# Matching a target Young's modulus within a set of crystals that contain thallium

Target: a Young's modulus of 13.89 GPa, within 2.00 GPa, among 8 crystals that contain thallium. Each candidate is calculated in turn with PET-MAD-S 1.6 in UPET 0.3.1.

Values of formation energy from earlier calculations are given for each candidate in the table below.

| candidate | formation energy (eV/atom) |
|---|---|
| TlCuTe2 (I-42d) | -0.20 |
| TlCuSeS (P-4) | -0.33 |
| TlPt5Pb (P4/mmm) | -0.04 |
| RbTlTe (Pnma) | -0.85 |
| Li3TlSe3 (Pm-3m) | -0.83 |
| TlPbI3 (cubic perovskite) | -0.76 |
| Mg10TlPb (C2) | -0.03 |
| Li2AlTl (Heusler) | -0.14 |

The choice was guided by earlier results for crystals that contain thallium: where the formation energy is higher, the Young's modulus is mostly higher as well.

The first candidate is Li3TlSe3, with a Young's modulus of 52.84 GPa. The value lies above the target. A lower formation energy is therefore sought, and RbTlTe, at -0.85 eV/atom, gives 14.07 GPa. RbTlTe meets the target of 13.89 GPa with 14.07 GPa, after two runs.